**A target mean nearest-neighbour distance among crystals of space group I4/mmm**

Question: which of 8 crystals of space group I4/mmm has a mean nearest-neighbour distance of 2.160 Å, within 0.030 Å? The mean nearest-neighbour distance is calculated with PET-OMat-S in UPET, one candidate at a time. For all candidates, the mean atomic mass is already available:

```
candidate     mean atomic mass (u)
CeMn2Ge2                        79
Mg2MnNi4RhC2                    47
Be12Fe                          13
NaFe2Sb2                        76
Ti2VN3                          31
Hf2CrN3                         75
Hf2RuN3                         83
AlAu2                          140
```

Earlier results for crystals of space group I4/mmm show that those with a higher mean atomic mass mostly have a larger mean nearest-neighbour distance. This guides the choice.

The search starts with Ti2VN3, which gives 2.071 Å. Too low, so next a crystal with a higher mean atomic mass: Mg2MnNi4RhC2, at 47 u. It gives 2.075 Å. Since the value is too low, the next candidate has a higher mean atomic mass: Hf2CrN3, with 75 u. Result: 2.143 Å. This crystal meets the target 2.160 Å, and the search ends.